Volume per atom of InSbAsP (R3m) as a function of pressure

The aim here is to find the pressure at which InSbAsP (R3m) has a volume per atom of 29.312 Å³, within 0.200 Å³. The volume per atom was calculated with r2SCAN+rVV10 in VASP. Runs could be performed only at 0, 1, 2 and 4 GPa.

At 4 GPa, the first calculation yields 27.314 Å³. Our value is too low. We know that pressure lowers the volume per atom, so the next setting to try is 2 GPa, and it yields 28.477 Å³.

A straight line through the last two runs reaches the target at about 0.6 GPa. The nearest available setting is 1 GPa, which gives 29.228 Å³. This is within the tolerance, so the search is complete.